### Finding the share of Si replaced by Ge at which Si (diamond) reaches a target bulk modulus

Which share of Si replaced by Ge gives Si (diamond) a bulk modulus of 60 GPa, within 2 GPa? Runs with PBE in VASP 6.6.1 are carried out until this is settled. Runs are available at 0, 25, 50, 75 and 100 % and at no other settings.

At 50 %, the calculation yields 76 GPa.

This lies above the target. A second run at 0 % is needed to establish the direction, and it gives 89 GPa.

This is further from the target than before. A run on the opposite side, at 100 %, yields 59 GPa.

With this value the target of 60 GPa is met within the tolerance, and the search is finished.

An interpolation between the runs places the exact value of 60 GPa at about 97.1 %.